We look for the biaxial strain in the (0001) plane that brings the density of AlIn4As2P3 (R3m) to 4.685 g/cm³, within 0.008 g/cm³, calculating each setting with PBE in VASP. Only the settings -2.4, -1.6, -0.8 and 0 % are available, so the search is limited to these values.

First setting: 0 %. Result: 4.579 g/cm³. So far the result is too low. We know that stretching a crystal usually lowers its density, so the next run uses -0.8 %. It gives 4.633 g/cm³. Following a straight line through the two latest results, the target should lie near -1.57 %. The run at -1.6 %, the nearest setting, gives 4.688 g/cm³. This is within the tolerance, so the search ends here.